Target: a volume per atom of 24.317 Å³ for ZnS (P6_3mc), give or take 0.300 Å³. The setting to find is the share of Zn replaced by Cd. Calculations are done with Stillinger-Weber in LAMMPS 22 Jul 2025. The available settings are 0, 37.5, 62.5, 87.5 and 100 %. There are no runs at any other setting.

We start at 37.5 %. That gives 21.616 Å³. That is too low, and one run does not tell us which way to go. So a second run at 0 %: it gives 19.737 Å³. Draw a straight line through the last two points: it hits the target near 91 %. We take 87.5 %, the closest setting, and get 24.156 Å³. That is within the tolerance, so the search stops here.